## Reaching a chosen ionisation energy in BAs (zinc blende) by adjusting thickness of a film with (110) faces

For BAs (zinc blende), we search for the thickness of a film with (110) faces that yields an ionisation energy of 5.092 eV, allowing a deviation of 0.008 eV. Each trial is a calculation with PBEsol in Quantum ESPRESSO. Runs can be made at 6.8, 10.1, 13.5 and 16.9 Å, but not at values in between or beyond these.

A first calculation at 6.8 Å returns 5.262 eV. With the first setting at the end of the range giving a value that is too high, there is only one direction left in which to look. The search therefore continues with 10.1 Å, which yields 5.164 eV.

The last step went the right way but not far enough, so the next run is at 16.9 Å, further on. It gives 5.092 eV. With this result inside the tolerance, the search stops, having taken three runs in total.

The table below lists all of the runs described above, in the order in which they were made.

\begin{tabular}{lr}
\hline
thickness (Å) & ionisation energy (eV) \\
\hline
6.8 & 5.262 \\
10.1 & 5.164 \\
16.9 & 5.092 \\
\hline
\end{tabular}